Among 10 crystals of four elements, a crystal is sought whose formation energy is −1.002 eV/atom, within 0.100 eV/atom. Each candidate is calculated in turn with PBEsol, using GPAW.

For all candidates the mean atomic mass is known in advance, as listed here.

| candidate | mean atomic mass (u) |
|---|---|
| Na2PdBr3Cl (Amm2) | 61.08 |
| HfSi3Ge3C (Pmm2) | 61.58 |
| MgZn3Si4N8 (P1) | 27.80 |
| Fe2CoNi2Pt3 (Fmm2) | 109.16 |
| LaYAl2O6 (I-42m) | 37.78 |
| Cd2SiGeP4 (I-4) | 56.18 |
| MnFe2NiPt2 (P4/mmm) | 102.58 |
| La3Al2RuO9 (Cmmm) | 47.72 |
| Cd5HgTe4Se2 (P3m1) | 119.25 |
| FeCo2NiB4 (Amm2) | 34.46 |

Among crystals of four elements, a higher mean atomic mass has in earlier results mostly gone with a higher formation energy. The search makes use of this.

1. First, MnFe2NiPt2 is calculated, giving −0.103 eV/atom.
2. This is too high, so a crystal with a lower mean atomic mass is taken next: HfSi3Ge3C, whose mean atomic mass is 61.58 u. It gives 0.117 eV/atom.
3. The result for HfSi3Ge3C does not follow the rule of thumb and lies further from the target. Factors other than the mean atomic mass must matter, so the search is continued. Since the result is too high, FeCo2NiB4 is chosen next for its lower mean atomic mass of 34.46 u. The result is −0.409 eV/atom.
4. Since the result is too high, MgZn3Si4N8 is chosen next for its lower mean atomic mass of 27.80 u. The result is −0.969 eV/atom.

With −0.969 eV/atom, MgZn3Si4N8 meets the target of −1.002 eV/atom. In all, four runs were made.